Choosing the pressure at which LiScS2 (R-3m) attains a required density

We want the pressure at which LiScS2 (R-3m) has a density of 3.014 g/cm³, within 0.020 g/cm³. To find it, runs are made with PET-OMat-S in UPET 0.3.1. Only the settings 0, 2, 4 and 8 GPa are available for calculation.

Starting at 2 GPa, we obtain 2.769 g/cm³. The current value is too low. It is known that pressure raises the density, so the appropriate next step is 4 GPa, for which the value is 2.852 g/cm³. A straight line through the last two runs reaches the target at about 7.9 GPa. The nearest available setting is 8 GPa, which gives 3.005 g/cm³. The value lies inside the tolerance, so the search finishes with three runs.